A target band gap among crystals of three elements

Among 9 crystals of three elements, the search looks for one with a band gap of 2.3 eV, within 0.1 eV. Each candidate is calculated separately with B3PW91 in VASP 6.6.1.

Earlier calculations give the mean nearest-neighbour distance of each candidate, listed below.

```
candidate         structure  mean nearest-neighbour distance (Å)
Al3InO4                Amm2                                1.934
MgZrN2                 R-3m                                2.235
Cd2PbS3               P-3m1                                2.786
SrSiO3     cubic perovskite                                1.983
MgHfN2                 R-3m                                2.214
LaSO                   Cmce                                2.286
MgSiAs2               I-42d                                2.428
YAgO2                  R-3m                                2.118
MgGeN2                I-42d                                1.923
```

Earlier results for crystals of three elements show that those with a larger mean nearest-neighbour distance mostly have a smaller band gap. The search uses this to choose the next candidate.

For YAgO2, the first candidate, the result is 4.2 eV. With the value too high, Cd2PbS3 follows, with a larger mean nearest-neighbour distance of 2.786 Å. It yields 1.7 eV. Too low. The next candidate, MgSiAs2, has a smaller mean nearest-neighbour distance of 2.428 Å and gives 2.3 eV. The result is close enough to the target, and the search stops at this crystal.